**Which of the films with (10-10) faces that contain nitrogen meets a target ionisation energy**

Here we search 10 films with (10-10) faces that contain nitrogen for an ionisation energy of 5.977 eV, to within 0.050 eV. Each candidate is calculated in turn with HSE06@PBE, using GPAW. The structures used here had been relaxed beforehand with a different method, PBE.

From previous calculations, the band gap of every candidate is known. The table lists them.

```
candidate          crystal structure                     film  band gap (eV)
Al5GaN6(10-10)                  P31m                    9.4 Å            4.0
AlGa5N6(10-10)                  P31m                   14.4 Å            3.2
In2AsN(10-10)                      –    8 Å, N at the surface            0.6
Al5InN6(10-10)                  P31m                    4.8 Å            2.8
AlIn5N6(10-10)                  P31m                   15.8 Å            1.2
Ga3InN4(10-10)                     –  11 Å, In at the surface            1.4
GaN(10-10)                  wurtzite                   11.2 Å            2.6
BN(10-10)                   wurtzite                    6.6 Å            5.5
AlN(10-10)                  P6_3/mmc                    8.6 Å            2.9
AlGa2In3N6(10-10)               P31m                   10.1 Å            1.7
```

In earlier results for films with (10-10) faces that contain nitrogen, a higher ionisation energy mostly came with a larger band gap, so the band gap serves as a guide. The first candidate is Al5GaN6(10-10), with an ionisation energy of 6.761 eV. That is too high, so a crystal with a smaller band gap is next: AlGa2In3N6(10-10), whose band gap is 1.7 eV. It gives 6.112 eV. Joining the last two results with a straight line suggests a band gap near 1.2 eV. Among those left, AlIn5N6(10-10) is nearest with 1.2 eV. It comes out at 6.005 eV. This crystal fits the target, and the search ends here.